Which of 9 crystals of space group P-6m2 that contain arsenic has a maximum zone-centre phonon frequency without LO shift of 239.09 cm⁻¹, within 5.00 cm⁻¹? The maximum zone-centre phonon frequency without LO shift is calculated for one candidate at a time, with PBEsol in VASP. We start from earlier calculations. They give the following bulk modulus for the candidates.

| candidate | bulk modulus (GPa) |
|---|---|
| CsSr2AsI2 | 23.0 |
| Ni2AsP | 170.0 |
| KSr2AsBr2 | 25.4 |
| KSr2AsCl2 | 26.6 |
| KSr2AsI2 | 23.7 |
| CaLiAs | 45.1 |
| CaCdAsBr | 39.5 |
| Na6BiAs | 20.8 |
| RbGe2AsBr2 | 36.1 |

For crystals of space group P-6m2 that contain arsenic, earlier results help. When the bulk modulus is higher, the maximum zone-centre phonon frequency without LO shift is mostly higher as well. The choice follows this trend.

For KSr2AsCl2, the first candidate, the calculation gives 196.67 cm⁻¹.

Below target, so the search turns to a higher bulk modulus. CaLiAs has 45.1 GPa and gives 457.60 cm⁻¹.

That is too high. So a crystal with a lower bulk modulus comes next: RbGe2AsBr2, whose bulk modulus is 36.1 GPa. It gives 203.51 cm⁻¹.

By a straight line through the last two points, the target needs a bulk modulus near 37.4 GPa. CaCdAsBr is closest, at 39.5 GPa, and gives 226.77 cm⁻¹.

Summary of the search: four runs in total, and no crystal found. Judging by the results and the guiding rule, the wanted bulk modulus lies between 39.5 GPa and 45.1 GPa. No untried candidate has a value in this interval. Nearest was CaCdAsBr, with 226.77 cm⁻¹.